**Screening films that contain tin for a specified surface energy**

Which of 13 films that contain tin has a surface energy of 1.5 J/m², within 0.1 J/m²? To find out, the surface energy was calculated for one candidate after another with r2SCAN in VASP 6.6.1. The mean nearest-neighbour distance of each candidate is already known from earlier calculations and is listed in the table below.

```
candidate,crystal structure,film,mean nearest-neighbour distance (Å)
CuAg2Sn(100),Pmmn,6.9 Å,2.8269
ZnSn2O3(100),C2/m,4.4 Å,2.0145
SnPb4TeS4(11-20),R3m,4.2 Å,2.7243
AuSn4(110),Ccce,11.5 Å,2.8091
Sn3N4(0001),P6_3/m,8.6 Å,2.0094
HfSnO4(010),P2_1/c,7.2 Å,1.9983
Ni3Sn(111),Cu3Au type,8.5 Å,2.5294
AuSn(110),CsCl type,9.9 Å,2.9559
BaSn5(11-20),P6/mmm,10.7 Å,3.1081
Mg2PtSn(0001),P6_3/mmc,4.2 Å,2.7181
Ge2SnN4(010),P2_1/m,4.8 Å,1.8286
BaAu2Sn2(100),P4/nmm,9.5 Å,2.8966
GeSnTeSe(11-20),R3m,4.2 Å,2.6750
```

The choice of candidates was guided by earlier results for films that contain tin, in which a larger mean nearest-neighbour distance is mostly accompanied by a lower surface energy. I began with ZnSn2O3(100), which gives 0.6 J/m². The value is below the target, so the next candidate has a smaller mean nearest-neighbour distance. This is Ge2SnN4(010) (1.8286 Å), which gives 2.0 J/m². The last two results give a linear estimate of about 1.8950 Å for the mean nearest-neighbour distance. Among those left, HfSnO4(010) comes nearest at 1.9983 Å, and its result is 1.5 J/m². As this falls within the tolerance, this crystal is the one sought, and no further crystals were examined.